This section searches 10 crystals of three elements for a band gap of 3.0 eV, within 0.1 eV. Calculations are done individually with SIESTA, using vdW-DF-C09. Structures were taken from a prior relaxation with PBEsol.

The mean atomic mass of each candidate is already known and is listed below.

```
candidate,structure,mean atomic mass (u)
GaIn2Sb3,Cmcm,110.8
ZrHfAs4,Pmn2_1,94.9
SnSiO4,C2,35.1
HfGeO4,P-4m2,52.5
AlBiO3,R3c,56.8
NbWC2,R-3m,75.2
TiAl2Ni,Pmc2_1,40.1
Mg4TeSe3,Cm,57.7
ZrHfO4,I4_1/a,55.6
NiBiO3,R3c,63.1
```

Earlier results show that band gaps of crystals of three elements mostly fall as their mean atomic masses rise. The choice of candidates follows this.

The first candidate is Mg4TeSe3. Its band gap comes out as 2.1 eV. Too low. Moving to a lower mean atomic mass, the next run is TiAl2Ni (mean atomic mass 40.1 u), with a result of 0.0 eV. TiAl2Ni moved the result away from the target. The mean atomic mass is evidently an incomplete guide, and the search continues. Since the value is below the target, SnSiO4 is chosen next for its lower mean atomic mass of 35.1 u. It yields 3.0 eV. The crystal therefore matches the target, and no further candidates are needed.